### Which of the crystals of four elements has the effective electron mass I want?

The aim is a crystal with an effective electron mass of 0.458 mₑ, within 0.030 mₑ, chosen from 10 crystals of four elements. Candidates are calculated one by one with PBE in VASP 6.6.1.

From earlier calculations I already know the minimum direct gap of each candidate:

| candidate | structure | minimum direct gap (eV) |
|---|---|---|
| YGaPbO4 | I4mm | 1.59 |
| Sr2Ti3PbO9 | P4/mmm | 2.12 |
| BaSn2PbO6 | Pmm2 | 1.31 |
| SrCaZr2O6 | Amm2 | 3.92 |
| Zn4SiSnO8 | F-43m | 1.23 |
| Ba2CaHf3O9 | Amm2 | 3.90 |
| SrSn2PbO6 | I-42m | 1.71 |
| HfTiPb2O6 | R3m | 2.77 |
| KLiTe2H2 | Pm | 2.31 |
| Hf2SiGeO8 | R3m | 4.46 |

Earlier results for crystals of four elements show that those with a larger minimum direct gap mostly have a larger effective electron mass. I use this to guide my choice. I start with KLiTe2H2, whose effective electron mass comes out at 0.536 mₑ. Since the value lies above the target, I choose a crystal with a smaller minimum direct gap. This is SrSn2PbO6 (1.71 eV), which gives 0.441 mₑ. This is near enough to 0.458 mₑ, and I take this crystal as the one sought.